At which strain along [001] under uniaxial stress does the volume per atom of ZnCd3S4 (Cm) come to 23.63 Å³, within 0.02 Å³? Calculations with Stillinger-Weber in LAMMPS give the answer. Calculations are available only at the following settings: 0, +1, +2 and +3 %.

The search begins with a run at 0 %. The result is 23.51 Å³.

The value so far is too low. Since stretching a crystal usually gives it more volume, the next run moves to +1 %, which gives 23.63 Å³. The result lies within the tolerance, and no further runs are needed.